Selecting among lead-doped crystals by change in volume per atom

Which of 14 lead-doped crystals has a change in volume per atom of 1.707 %, within 0.200 %? We answer this by calculating the change in volume per atom of one candidate after another with PBE in VASP 6.6.1.

For each candidate, the distance to the site's neighbours from earlier calculations is given below.

| candidate | crystal structure | defect | mean distance to neighbours (Å) |
|---|---|---|---|
| GaInCu2O4 | P-3m1 | Pb-doped, cell of 32 atoms | 2.3408 |
| Ga6AsP5 | R3 | Pb-doped, cell of 24 atoms | 2.7039 |
| Ba2ZrTiO6 | Fm-3m | Pb-doped, cell of 40 atoms | 2.9091 |
| TaNbC2 | P4/mmm | Pb-doped, cell of 32 atoms | 2.3579 |
| HfAl3 | I4/mmm | Pb-doped, cell of 36 atoms | 2.9981 |
| GaAlSb2 | P-4m2 | Pb-doped, cell of 32 atoms | 2.9674 |
| Zr3VN4 | Pm-3m | Pb-doped, cell of 32 atoms | 2.4954 |
| GaIn3As2P2 | Cm | Pb-doped, cell of 32 atoms | 2.7357 |
| MgZnAl4O8 | F-43m | Pb-doped, cell of 28 atoms | 2.2750 |
| AlGaBiSb | P3m1 | Pb-doped, +0.75% biaxial strain in the (0001) plane, cell of 36 atoms | 2.9979 |
| Zr2Ti3N5 | C2/m | Pb-doped, cell of 30 atoms | 2.4225 |
| CrAgO2 | R-3m | Pb-doped, cell of 28 atoms | 2.3349 |
| Mg2Cd | Cmcm | Pb-doped, cell of 36 atoms | 3.2367 |
| AlGaInAs3 | P3m1 | Pb-doped, cell of 24 atoms | 2.7608 |

The choice of candidates follows a trend from earlier results for lead-doped crystals: a larger distance to the site's neighbours mostly comes with a smaller change in volume per atom.

Pb-doped GaAlSb2 is calculated first and gives a change in volume per atom of 2.598 %.

To lower the result, we select Pb-doped HfAl3, with a larger distance to the site's neighbours of 2.9981 Å. Its value is 1.775 %.

This crystal meets the target, and no further candidates are examined.